Tuning the lattice parameter a of SiGe (zinc blende) through the share of Ge replaced by C

For SiGe (zinc blende), the goal is a lattice parameter a of 4.65 Å, with a tolerance of 0.06 Å. The setting to vary is the share of Ge replaced by C, and each run is a PET-OMat-S calculation in UPET. The available runs cover 0, 25, 75 and 100 % and nothing in between.

We start at 100 % and obtain 4.38 Å. The search began at one boundary of the settings, where the value proved too low. Moving to the only side left, it tries 75 % and finds 4.69 Å. This lies close enough to the target to end the search. Between the runs, interpolation puts the exact value of 4.65 Å at about 78.2 %.